### Finding the share of Hg replaced by Zn that gives Cd3Hg2Te4Se (I-4m2) a chosen volume per atom

We want to find the share of Hg replaced by Zn at which Cd3Hg2Te4Se (I-4m2) has a volume per atom of 31.3 Å³, give or take 0.1 Å³. To do so, we run calculations with PBEsol in SIESTA. The calculations can only be carried out at a fixed set of settings, namely 0, 25, 50, 75 and 100 %.

Starting at 100 %, the calculation returns 30.2 Å³. The first run already used a setting at one end of the available range, and its result came out too low. That leaves only settings on one side to try, so the next run uses 75 %. It gives 30.7 Å³.

The last two points, joined by a straight line, suggest about 45 %. So the next run is at 50 %, the nearest setting, with a result of 31.3 Å³. That result lies within the tolerance, and the search ends here, after three runs.